### Finding the biaxial strain in the (010) plane that gives Ti2W3 (Fmmm) a chosen density

The goal here is to find the biaxial strain in the (010) plane at which Ti2W3 (Fmmm) has a density of 13.721 g/cm³, within 0.020 g/cm³. We answer this with r2SCAN, using VASP 6.6.1. The runs can only be made at the following settings: -2.25, -1.5, -0.75 and 0 %.

As a starting point, we take 0 %. The result is 13.401 g/cm³. To correct a value that is too low, we use the fact that stretching a crystal usually lowers its density. This leads to -0.75 %, and the run gives 13.512 g/cm³.

Following a straight line through the last two points, the target should lie near -2.16 %. So the next run is at -2.25 %, the closest setting, and gives 13.718 g/cm³. With this result close enough to 13.721 g/cm³, the search ends after three runs.

Here is an overview of all the runs, given in the same order as they were made.

| strain (%) | density (g/cm³) |
|---|---|
| 0 | 13.401 |
| -0.75 | 13.512 |
| -2.25 | 13.718 |